Finding the biaxial strain in the (001) plane that gives a target maximum zone-centre phonon frequency without LO shift for InP (zinc blende)

For InP (zinc blende), I searched for the biaxial strain in the (001) plane that gives a maximum zone-centre phonon frequency without LO shift of 292 cm⁻¹ within 1 cm⁻¹, using PBEsol in VASP. Only -1.2, 0, +1.2 and +2.4 % can be run, and nothing in between.

I began at 0 % and got 295 cm⁻¹.

That is too high, and one run does not show which direction helps, so I ran +2.4 % as well: 289 cm⁻¹.

A straight-line estimate through the last two runs gives about +1.2 %. Running the nearest setting, +1.2 %, yields 292 cm⁻¹.

The target was 292 cm⁻¹, and this result is within the tolerance, which ends the search.